For GaSb (zinc blende), the question is which strain along [001] under uniaxial stress yields a mean nearest-neighbour distance of 2.6585 Å within 0.0006 Å. Calculations with PBEsol, carried out in VASP 6.6.1, provide the answer. Calculations are available only at the following settings: 0, +1, +2 and +3 %.

A first calculation at +2 % gives a value of 2.6541 Å. The current value is too low, and the physics offers a clear guide here: stretching a crystal usually moves its atoms apart. Following this, the search turns to +3 %, where the value is 2.6582 Å. This meets the target of 2.6585 Å within the tolerance, which concludes the search after two runs.